Density of La2InAgSb4 (P-4m2) as a function of pressure

The task is to find the pressure at which the density of La2InAgSb4 (P-4m2) reaches 7.635 g/cm³, within 0.040 g/cm³. r2SCAN calculations in VASP provide the answer. We can run calculations only at 0, 1.5, 3 and 6 GPa.

A first calculation at 0 GPa returns 7.270 g/cm³.

The current result is too low, and pressure raises the density. The search therefore tries 3 GPa next and obtains 7.654 g/cm³. This is close enough to 7.635 g/cm³ to meet the tolerance, so no further runs follow.